I looked for a minimum direct gap of 2.4 eV, within 0.1 eV, among 14 crystals that contain zirconium. Each candidate was calculated in turn, using PBEsol in GPAW. Here is the formation energy of each candidate from earlier calculations.

```
candidate,formation energy (eV/atom)
ZrGe2N4 (R3m),-0.464
Sr2ZrPbO6 (Amm2),-2.524
ZrGe2SnO6 (R3m),-1.958
SrZrO3 (Amm2),-3.345
ZrHf2TiS8 (I-4),-1.329
ZrHfSn2O8 (P422),-2.586
ZrSnSe4 (I-4),-0.581
ZrTi2GeO8 (I-4m2),-2.579
ZrPtSi (half-Heusler),-1.057
ZrSi2GeO8 (C2/m),-2.543
Zr2HfGeO8 (P-4m2),-2.941
Zr3Hf3N8 (R-3m),-1.676
ZrAl2PbO6 (P4/mmm),-2.561
ZrSi2GeO8 (I-4),-2.505
```

Earlier results help here. For crystals that contain zirconium, those with a higher formation energy mostly show a smaller minimum direct gap. So the formation energy guides the search.

ZrAl2PbO6 came first, with a result of 2.6 eV.

Too high. Next was ZrSi2GeO8 (I-4), with a higher formation energy of −2.505 eV/atom. The result was 2.4 eV.

That matches 2.4 eV within the tolerance. This is the one. It took two runs.